## The hunt through crystals that contain selenium for a given maximum zone-centre phonon frequency without LO shift

The search covers 10 crystals that contain selenium, looking for one with a maximum zone-centre phonon frequency without LO shift of 248.3 cm⁻¹, within 6.0 cm⁻¹. Each candidate is calculated separately with PBE+D3(BJ) in the unnamed plane-wave code. Earlier calculations supply one number per candidate, the mean nearest-neighbour distance:

| candidate | mean nearest-neighbour distance (Å) |
|---|---|
| As2Se3 (C2/m) | 2.5341 |
| GaInSe3 (R3m) | 2.5144 |
| Ge2SeS3 (P3m1) | 2.4468 |
| Mo4Te3Se4S (P3m1) | 2.5587 |
| Ga2SeS (P-3m1) | 2.4078 |
| AlCuSe2 (R-3m) | 2.3251 |
| NbSe2 (CdI2 type) | 2.5971 |
| In8TeSe6S (R3m) | 2.6465 |
| Ga2TeSe (P3m1) | 2.5115 |
| Bi4Te2Se (R-3m) | 3.0666 |

Within crystals that contain selenium, earlier results link a larger mean nearest-neighbour distance to a lower maximum zone-centre phonon frequency without LO shift in most cases. That link steers the choice.

For NbSe2, the first candidate, the result is 310.2 cm⁻¹.

Since the result is too high, the search turns to In8TeSe6S, whose mean nearest-neighbour distance is larger at 2.6465 Å. Its result is 260.6 cm⁻¹.

The value is above the target, so the next choice is Bi4Te2Se, with a larger mean nearest-neighbour distance of 3.0666 Å, and it gives 140.3 cm⁻¹.

With a target of 248.3 cm⁻¹, the search comes up empty. Judging by the results and the rule that shaped the search, a suitable crystal would need a mean nearest-neighbour distance between 2.6465 Å and 3.0666 Å. Among the candidates not yet tried, none lies in that band. The nearest result remains that of In8TeSe6S, at 260.6 cm⁻¹.